Calculations with PBE in CP2K 2026.2 are carried out at several values of the pressure until the volume per atom of NaLiNb2O6 (R3) lies within 0.030 Å³ of 11.576 Å³. The settings open to calculation are restricted to 0, 1.5, 3, 4.5 and 6 GPa.

Starting at 0 GPa, one obtains 11.947 Å³.

The last value was too high, and pressure lowers the volume per atom. Accordingly, 1.5 GPa is tried next and yields 11.760 Å³.

The straight line through the two most recent results meets the target at about 3.0 GPa. The nearest possible setting is 3 GPa, and it gives 11.591 Å³.

That result lies within the tolerance, and the search is complete.